Locating a crystal with a set minimum direct gap among crystals of space group P4mm

Which of 8 crystals of space group P4mm has a minimum direct gap of 1.476 eV, within 0.050 eV? Candidates are run in turn with TPSS in Quantum ESPRESSO 7.5. The geometries were taken from a previous relaxation with PBEsol. The mean atomic mass is already known for all candidates and is listed as follows.

| candidate | mean atomic mass (u) |
|---|---|
| SrHfS3 | 72.5 |
| SrTiO3 | 36.7 |
| BaHfS3 | 82.4 |
| Ba3ZrTi2O9 | 49.5 |
| SrMg2N2 | 32.8 |
| BaTiO3 | 46.6 |
| WMoO6 | 47.0 |
| MgHfS3 | 59.8 |

In earlier results for crystals of space group P4mm, mean atomic masses and minimum direct gaps mostly moved in opposite directions: a higher mean atomic mass, a smaller minimum direct gap. This trend guides the selection here. Run 1: BaTiO3, 2.429 eV. The value exceeds the target. Next is SrHfS3, which has a higher mean atomic mass (72.5 u). Result: 1.343 eV. The value falls short of the target. Next is MgHfS3, which has a lower mean atomic mass (59.8 u). Result: 1.451 eV. That matches the target of 1.476 eV, so this crystal is the one sought. The search is complete after three runs.